### Finding the pressure at which ZrCl4 (P2/c) reaches the wanted density

For ZrCl4 (P2/c), the aim is to find the pressure at which the density becomes 3.506 g/cm³, within 0.030 g/cm³. This was done with r2SCAN+D3(BJ), using GPAW 26.7.0. Keep in mind that we can run it at 0, 1.5, 3 and 6 GPa, and at no other setting.

I started at 0 GPa, which gave 2.861 g/cm³. Up to now the value is too low. It is known that pressure raises the density. Following that, the search moves on to 1.5 GPa, where the result is 3.098 g/cm³. The linear estimate from the two latest runs is about 4.1 GPa. At 3 GPa, the nearest setting available, the result was 3.260 g/cm³. Drawing a straight line through the last two results puts the target at roughly 5.3 GPa. The closest setting I could use was 6 GPa, and it gave 3.500 g/cm³. This result is close enough to 3.506 g/cm³, so no further runs are needed. The search took four runs in total.